The question addressed here is which of 14 crystals of the WC type has a phonon-limited resistivity at 300 K of 22.40 μΩ cm, within 2.00 μΩ cm. The phonon-limited resistivity at 300 K is calculated for one candidate at a time with PBEsol in the unnamed code. Previous calculations have established the Drude plasma energy of each candidate, and these values are summarized in the table.

| candidate | Drude plasma energy (eV) |
|---|---|
| AlNi | 6.2 |
| CdPd | 6.7 |
| CuIr | 6.0 |
| TiAl | 4.7 |
| MoSb | 4.4 |
| VSe | 4.1 |
| YTe | 3.6 |
| WC | 3.3 |
| WP | 6.0 |
| IrRu | 8.1 |
| PtRu | 6.8 |
| NbS | 6.3 |
| MoN | 7.8 |
| GaAg | 7.7 |

In crystals of the WC type, a higher Drude plasma energy has usually been associated with a lower phonon-limited resistivity at 300 K. This observation, limited to crystals of the WC type, guides the order in which candidates are examined.

Starting with AlNi, the calculated phonon-limited resistivity at 300 K amounts to 4.77 μΩ cm. The value lies below the target. The next candidate is therefore MoSb, with a lower Drude plasma energy of 4.4 eV, and its calculation yields 21.38 μΩ cm. This crystal is therefore the one sought, and the search concludes.